We search for the share of N replaced by C that brings the volume per atom of TaNb4N5 (Amm2) to 11.169 Å³ within 0.030 Å³, using PBE in VASP 6.6.1. Runs are available at 0, 40, 60, 80 and 100 % and at no other setting.

At 80 %, the first calculation yields 11.469 Å³. Too high so far. Lacking a direction from a single run, we calculate at 60 % and obtain 11.311 Å³. From the last two runs, a linear estimate puts the target at about 42 %. The run at 40 %, the nearest available setting, returns 11.162 Å³. With this the search reaches 11.169 Å³ within the tolerance and stops.